Which of 11 crystals of space group Cm that contain sulfur has a band gap of 3.3 eV, within 0.1 eV? The band gap is calculated with TASK in GPAW, one candidate at a time. The crystal structures were relaxed beforehand with r2SCAN. Listed below is the mean atomic mass, already available, for each candidate.

| candidate | mean atomic mass (u) |
|---|---|
| Zn4TeSe2S | 72 |
| Cd4TeSe2S | 96 |
| SnPb5Se3S3 | 124 |
| Hg2SeS | 128 |
| GaAuHg2Se3S | 117 |
| Tl3AsSe2S | 125 |
| GaAgHg2SeS3 | 94 |
| Mg2ZnCd2Se2S3 | 59 |
| Cd2SeS | 84 |
| GaAgHg2Se3S | 106 |
| Ge2Sb2S5 | 61 |

In earlier results for crystals of space group Cm that contain sulfur, the mean atomic mass and the band gap mostly move in opposite directions: a higher mean atomic mass comes with a smaller band gap. The search uses this.

GaAgHg2SeS3 is calculated first and gives a band gap of 1.1 eV. This is too low, so a crystal with a lower mean atomic mass is next: Mg2ZnCd2Se2S3, with 59 u. It gives 3.2 eV. This is the crystal sought. The search ends after two runs.